### Determination of the share of Se replaced by S at which GaSe (R3m) attains a target density

The aim was to find the share of Se replaced by S at which the density of GaSe (R3m) reached 4.347 g/cm³ within 0.060 g/cm³. This was determined from HSE06+D3(BJ) calculations in the unnamed code. The grid of settings comprised 0, 25, 50, 75 and 100 % only.

A first calculation was made at 50 % and gave 4.684 g/cm³. As the first result lay above the target and its dependence on the setting was not yet known, the next run was made at 100 %. This gave 4.061 g/cm³. A straight line through the last two runs reached the target at about 77 %. The nearest available setting was 75 %, which gave 4.384 g/cm³. With this result inside the tolerance, the search ended.